Calculations with LDA in CP2K 2026.2 were made, one candidate at a time, to find which of 10 films with (001) faces that contain nickel had a surface energy of 1.817 J/m² within 0.090 J/m².

Earlier calculations had already given the mean nearest-neighbour distance of every candidate. These values are listed below.

| candidate | crystal structure | film | mean nearest-neighbour distance (Å) |
|---|---|---|---|
| Ni(001) | fcc | 5.2 Å | 2.39 |
| Ni2Cu3(001) | C2/m | 3.9 Å | 2.37 |
| VNi2(001) | Immm | 11.3 Å | 2.44 |
| NiSi(001) | P2_13 | 6.7 Å | 2.27 |
| Ni3Sn2Bi2(001) | C2/m | 10.4 Å | 2.54 |
| NiB(001) | Cmcm | 7.4 Å | 1.90 |
| NiSn(001) | Pnma | 8.7 Å | 2.49 |
| Co3Ni2Si10(001) | C2/m | 8.0 Å | 2.27 |
| Ni3Sn2Sb2(001) | C2/m | 15.3 Å | 2.53 |
| In2Ni3Bi2(001) | C2/m | 10.2 Å | 2.53 |

The choice was guided by earlier results for films with (001) faces that contain nickel, in which a larger mean nearest-neighbour distance mostly went with a lower surface energy.

The first candidate was VNi2(001), with a surface energy of 3.414 J/m². The result was too high. Next came Ni3Sn2Bi2(001), with a larger mean nearest-neighbour distance of 2.54 Å, which gave 0.810 J/m². A linear estimate from the last two results pointed to a mean nearest-neighbour distance of about 2.50 Å. The nearest remaining candidate was NiSn(001) (2.49 Å), which gave 1.332 J/m². The search ended without a match. From the results so far and the rule that guided the search, the wanted crystal was expected to have a mean nearest-neighbour distance between 2.44 Å and 2.49 Å, but none of the untried candidates fell in that range. The closest result was that of NiSn(001), at 1.332 J/m².